Which strain along [100] under uniaxial stress gives NdClO (Cmme) a transverse strain of −0.699 %, within 0.070 %? We address this with PBE calculations in VASP 6.6.1. Calculations are available only at -2, -1, +1 and +2 %.

Our first run uses +1 % and returns −0.343 %.

The current result is too high. It is known that a crystal that is stretched in one direction usually shrinks across it. This points to +2 %, which yields −0.656 %.

This agrees with the target within the tolerance, and the search ends.